## Adjusting the biaxial strain in its plane to obtain the required mean nearest-neighbour distance in SbAsTe2S (single layer)

The aim is to find the biaxial strain in its plane at which the mean nearest-neighbour distance of SbAsTe2S (single layer) reaches 2.8821 Å, to within 0.0020 Å. This is answered with MACE-MPA-0 calculations in MACE. Runs may be carried out at -2, -1, 0, +1 and +2 %, and at no other settings.

At 0 %, the starting point, the result is 2.8674 Å. The value so far is too low. Since stretching a crystal usually moves its atoms apart, the next setting lies on the side this indicates, and +1 % gives 2.8753 Å. The last two points, joined by a straight line, meet the target at around +1.9 %. Taking the nearest available setting, +2 %, the result is 2.8834 Å. The target is reached to within tolerance, and the search ends.